Which of 11 crystals that contain oxygen has an effective hole mass of 1.4 mₑ, within 0.1 mₑ? To find out, the effective hole mass is calculated for one candidate at a time with PBEsol in GPAW. The table below lists, for each candidate, the minimum direct gap obtained in earlier calculations.

\begin{tabular}{lrr}
\hline
candidate & structure & minimum direct gap (eV) \\
\hline
TiSnO3 & P4mm & 2.097 \\
TaPb2BiO6 & Fm-3m & 0.737 \\
TiSnPb2O6 & Amm2 & 2.177 \\
MgHfTa2O8 & P2 & 3.896 \\
TiSnPb2O6 & I4mm & 2.591 \\
ScTaSn2O6 & Fm-3m & 1.770 \\
SnPbBi2O6 & R32 & 0.761 \\
SrTiAl2O6 & I-42m & 1.676 \\
LaLuTa2O8 & C2 & 4.011 \\
LaZn2SbO6 & R-3 & 2.827 \\
CaZnCd2O4 & Amm2 & 0.511 \\
\hline
\end{tabular}

Among crystals that contain oxygen, a larger minimum direct gap has mostly gone together with a larger effective hole mass in earlier results, and the search uses this to decide which candidate to try. We start with LaLuTa2O8, for which the calculation gives 2.0 mₑ. Because the last value is too high, the next candidate should have a smaller minimum direct gap. LaZn2SbO6, at 2.827 eV, is chosen and yields 1.6 mₑ. If the last two results are joined by a straight line, the target falls at a minimum direct gap of about 2.235 eV. The nearest candidate still available is TiSnPb2O6 (Amm2), at 2.177 eV, with a result of 0.6 mₑ. From the last two points, a straight line reaches the target at a minimum direct gap of about 2.697 eV. We therefore calculate TiSnPb2O6 (I4mm), whose minimum direct gap of 2.591 eV is closest, and obtain 0.6 mₑ. The results gathered so far, read alongside the rule that steered the search, point to a minimum direct gap somewhere between 2.591 eV and 2.827 eV for the crystal we are looking for. None of the remaining candidates lies in that range, so the search stops here. Of all the crystals computed, LaZn2SbO6 came nearest, at 1.6 mₑ.